## Screening crystals that contain lanthanum for a wanted volume per atom

Goal: among 11 crystals that contain lanthanum, find one with a volume per atom of 29.64 Å³ (tolerance 0.50 Å³). Each candidate is calculated separately in the unnamed code at the r2SCAN level.

Listed below is the mean atomic mass of every candidate, known in advance.

```
candidate                  mean atomic mass (u)
Ba2LaSbO6 (R-3)                           63.13
La3NbO7 (Pnma)                            56.51
LaRu3B2 (P6/mmm)                          77.29
LaHfNO2 (Pmma)                            72.68
La2AlGaNi8 (P-6m2)                        70.34
LaLuAl2O6 (I-42m)                         46.38
LaCoO3 (cubic perovskite)                 49.17
CaLa2MnO6 (R-3)                           46.88
KLaHf2O6 (Amm2)                           63.10
La7Rh3 (P6_3mc)                          128.11
LaSnO (P4/nmm)                            91.21
```

Earlier results for crystals that contain lanthanum show that those with a higher mean atomic mass mostly have a larger volume per atom. This guides the choice.

First candidate: La3NbO7, with a volume per atom of 15.14 Å³.

To bring the value up, La7Rh3 is chosen (mean atomic mass 128.11 u, higher). Result: 29.40 Å³.

Close enough to 29.64 Å³, so this crystal is the answer. Stopped after two runs.